Finding the biaxial strain in the (0001) plane that gives PtSnS4 (P3m1) a chosen mean nearest-neighbour distance

This section looks for the biaxial strain in the (0001) plane that gives PtSnS4 (P3m1) a mean nearest-neighbour distance of 2.482 Å, allowing a tolerance of 0.001 Å. The calculations were carried out with PBE+D3(BJ) in VASP 6.6.1. The calculations were limited to the settings -0.8, 0, +0.8 and +1.6 %. Any answer therefore refers to one of these values rather than to a point in between.

The search began with a run at +1.6 %, giving 2.496 Å.

It is known that stretching a crystal usually moves its atoms apart. As the result up to this point was too high, this pointed towards +0.8 %, which gave 2.489 Å.

A straight line through the last two runs reaches the target at about 0.00 %. The nearest available setting is 0 %, which gives 2.482 Å.

This is close enough to 2.482 Å to meet the tolerance, and so the search ended.